On the biaxial strain in the (010) plane required for a given effective electron mass of B6PN5 (Cm)

At which biaxial strain in the (010) plane does the effective electron mass of B6PN5 (Cm) come to 1.30 mₑ, within 0.02 mₑ? Calculations with GFN1-xTB, carried out in tblite, are used to answer this. Runs are possible at -2, -1, 0 and +1 %, and at no intermediate or other setting.

At 0 %, the first calculation yields 1.51 mₑ.
This exceeds the target. To learn which way to go, a second run is made at +1 %, which gives 1.73 mₑ.
The straight line through the two most recent results meets the target at roughly -1.0 %. At -1 %, the nearest setting available, the result is 1.39 mₑ.
The direction was correct but the step was insufficient. At -2 %, further along, the result is 1.31 mₑ.
This is within the tolerance, and the search ends here.

For reference, all runs are collected in the following table in the sequence in which they were made.

```
strain (%)  electron mass (mₑ)
0                         1.51
1                         1.73
-1                        1.39
-2                        1.31
```